Step by step: choosing the strain along [1-100] under uniaxial stress for a wanted volume per atom in Cs2O (R-3m)

The task: find the strain along [1-100] under uniaxial stress at which Cs2O (R-3m) has a volume per atom of 40.7 Å³, give or take 0.1 Å³. Calculations with PBE, run in CP2K 2026.2, will answer it. You cannot pick any value you like here. Runs are possible at -3, -1.5, 0, +1.5 and +3 %, and at no other settings.

At -3 %, the first run comes out at 39.5 Å³. So far the value is too low. Since stretching a crystal usually gives it more volume, the next setting should lie on the side this points to, so we try 0 %. It gives 40.1 Å³. Next, we draw a straight line through the last two points. It meets the target near +3.0 %, so we run at +3 %, the closest setting, and get 40.7 Å³. We are now within the tolerance, which ends the search after three runs.